### Solving for the biaxial strain in the (001) plane at which Ti2W5 (Fmmm) reaches a target mean nearest-neighbour distance

The target is a mean nearest-neighbour distance of 2.698 Å for Ti2W5 (Fmmm), within 0.002 Å. The setting to vary is the biaxial strain in the (001) plane. Each run uses EAM in LAMMPS 22 Jul 2025. We can run the calculation at -2.25, -1.5, -0.75 and 0 %, and at no other setting.

A run at -1.5 % comes first. It returns 2.720 Å. The value so far is too high. We know that stretching a crystal usually moves its atoms apart. The next setting is therefore -2.25 %. It gives 2.699 Å. This matches the target of 2.698 Å within the tolerance. The search ends after two runs.